Among 13 crystals of space group Cmmm, we look for one with a maximum zone-centre phonon frequency without LO shift of 672.6 cm⁻¹, to within 20.0 cm⁻¹. Calculations use PBE in VASP 6.6.1, one candidate per run.

For each candidate, the volume per atom from earlier calculations is listed here.

```
candidate  volume per atom (Å³)
Cs3RbCl4                 35.940
SiTeO4                   11.241
BiVO4                    13.137
MgZnO2                   12.829
TiNbAl6                  15.973
Si3CO8                    7.767
Ag3Pd                    17.081
Sc2InBN4                 10.909
LuNbO4                   13.105
VGaO4                    10.265
Ba2I2O                   36.520
TaMo                     16.903
LuTaO4                   12.952
```

The choice is guided by earlier results for crystals of space group Cmmm, where a larger volume per atom mostly went along with a lower maximum zone-centre phonon frequency without LO shift.

Candidate one: LuTaO4. Result: 793.8 cm⁻¹.

The last value is too high. A larger volume per atom points to Ag3Pd, at 17.081 Å³, which gives 178.0 cm⁻¹.

Following a straight line through the last two points, we look for a volume per atom near 13.765 Å³. That leads to BiVO4 (13.137 Å³), with a result of 665.6 cm⁻¹.

The value is within the tolerance, so the search ends with this crystal after three runs.